# Looking through crystals of space group Im-3m that contain germanium for a given formation energy

The goal is a formation energy of -0.6874 eV/atom, with a tolerance of 0.0080 eV/atom, among 8 crystals of space group Im-3m that contain germanium. We work through them one by one with PBEsol calculations in Quantum ESPRESSO.

The table below lists the volume per atom for every candidate, taken from earlier calculations.

```
candidate  volume per atom (Å³)
Zr4Ni7Ge6                14.208
Ti4Ni7Ge6                13.040
Zr4Co7Ge6                13.854
Zr4Pt7Ge6                16.558
Ti4Co7Ge6                12.696
Ti4Ir7Ge6                14.957
Zr4Ir7Ge6                15.867
Ti4Pd7Ge6                15.350
```

Among crystals of space group Im-3m that contain germanium, a larger volume per atom has mostly gone with a lower formation energy in earlier results, so we can use the volume per atom as a guide.

So we try Zr4Co7Ge6 first, and the formation energy is -0.6719 eV/atom.

The value is above the target, so we move to Zr4Ni7Ge6, with its larger volume per atom of 14.208 Å³. It gives -0.6870 eV/atom.

This is close enough to the target of -0.6874 eV/atom, so the search can stop with this crystal.